# A target effective hole mass among crystals that contain silver

Aim: among 14 crystals that contain silver, find one with an effective hole mass of 1.720 mₑ, within 0.060 mₑ. Candidates are calculated one by one with HSE06 in VASP 6.6.1.

Each candidate has a known band gap from earlier calculations. They are as follows.

```
candidate            structure  band gap (eV)
NaGa2AgSe4                 I-4           2.07
CdAg2SiSe2S2                C2           1.74
ZnAlCdAgS4                 I-4           2.74
AlGa3Ag4S8                  C2           2.48
Cu2AgPSe4                I-42m           1.45
AlAgTe2                  I-42d           2.07
InAg2BS4                   I-4           2.20
AgSbSeS                    R3m           0.52
AlGa3Ag4Te8                 C2           1.35
TaAgO3        cubic perovskite           3.42
ScInAg2S4                  I-4           2.67
Al2Ag2SO3                   C2           2.20
Zn2GaAgS4                I-42m           2.69
AlGa3Ag4Se8                 C2           1.62
```

Earlier results for crystals that contain silver show that those with a larger band gap mostly have a larger effective hole mass. This guides the choice here, though the rule is drawn from crystals that contain silver only. For AgSbSeS, the first candidate, the effective hole mass is 0.242 mₑ. Below the target, so the search moves to a larger band gap. Al2Ag2SO3, with 2.20 eV, gives 1.758 mₑ. This is the crystal that was looked for, so the search ends here.